For ZrPdS4 (P2/m), we searched for the biaxial strain in the (100) plane at which the volume per atom equals 20.64 Å³ to within 0.03 Å³, using rVV10 as implemented in the unnamed plane-wave code. Runs could be performed only at -1.2, 0, +1.2 and +2.4 %.

At 0 %, the first calculation yields 20.93 Å³.
At this point the value is too high. It is known that stretching a crystal usually gives it more volume. Following this, we chose -1.2 %, which gives 20.66 Å³.
With this, the target of 20.64 Å³ is met within the tolerance, and the search is finished after two runs.